Which shear strain between [1-100] and [11-20] gives Si4SnC5 (P3m1) the desired band gap

Target: a band gap of 0.682 eV for Si4SnC5 (P3m1), within 0.010 eV. Setting: shear strain between [1-100] and [11-20]. Method: PBE in VASP 6.6.1. Calculations are available only at 0, +1.12, +2.25 and +3.38 %.

A first run at 0 % yields 0.860 eV. The search began at an end of the available settings. That result exceeds the target. The next candidate is +1.12 %, on the only side left. It yields 0.771 eV. Drawing a straight line through the last two results points to about +2.2 %. At the nearest setting, +2.25 %, the result is 0.678 eV. The result lies within the tolerance. The search ends after three runs.